The target is a density of states near the Fermi level of 0.52 states/eV per atom for TaNb2Se6 (C2/m), within 0.01 states/eV per atom. The setting to vary is the biaxial strain in the (001) plane. Each run uses PBE+D3(BJ) in VASP 6.6.1. We can run the calculation at -3, -1.5, 0, +1.5 and +3 % only.

The calculation at 0 % comes first. It gives 0.44 states/eV per atom.
The result is too low. To find which way to go, the next run is at +1.5 %. It gives 0.48 states/eV per atom.
A linear estimate from the last two runs gives about +3.0 %. The closest setting we can use is +3 %. The result is 0.52 states/eV per atom.
This meets the target 0.52 states/eV per atom. No further runs are needed.